Target band gap in crystals that contain calcium

We look for a band gap of 5.8 eV, within 0.2 eV, among 14 crystals that contain calcium. Each candidate gets its own HSE06 calculation in VASP. The crystal structures were relaxed beforehand with r2SCAN. The mean atomic mass is known for every candidate. It is given below:

| candidate | structure | mean atomic mass (u) |
|---|---|---|
| CaSiAsP | I2_12_12_1 | 44 |
| SrCa2Se3 | P-3m1 | 67 |
| CaZrN2 | R-3m | 40 |
| BaCaTi2O6 | Amm2 | 37 |
| Ca3SiS | P3m1 | 36 |
| Ca2GaCuTe4 | I-42m | 90 |
| CaCuAs | P4/nmm | 60 |
| SrCa2Te3 | P-3m1 | 92 |
| CaMg4PbS6O24 | P-3 | 26 |
| Ca2MgO3 | P-3m1 | 25 |
| SrCa2S3 | P-3m1 | 44 |
| Ca2Ge | Pnma | 51 |
| CaMg3Se4 | Cm | 54 |
| CaAuSb | P6_3mc | 120 |

We rely on a trend seen in crystals that contain calcium. There, the band gap is mostly smaller when the mean atomic mass is higher. The trend applies only to crystals that contain calcium.

Ca3SiS is calculated first and gives 1.5 eV. Too low. Next comes Ca2MgO3, whose mean atomic mass is lower at 25 u. Its result is 5.7 eV. This crystal is the one we were looking for. The search ends after two runs.